Using GPAW with PBEsol, we change the biaxial strain in its plane for SnSO4 (single layer) until its electron affinity lies within 0.01 eV of 3.68 eV. Calculations are limited to the settings -1, -0.5, 0, +0.5 and +1 %.

We start at 0 % and obtain 3.61 eV. The result is below the target, and the direction to move is not yet known. A run at +1 % gives 3.53 eV. A linear estimate based on the last two runs gives about -0.88 %. The closest setting available is -1 %, with 3.68 eV. The result is close enough to 3.68 eV, and the search ends here.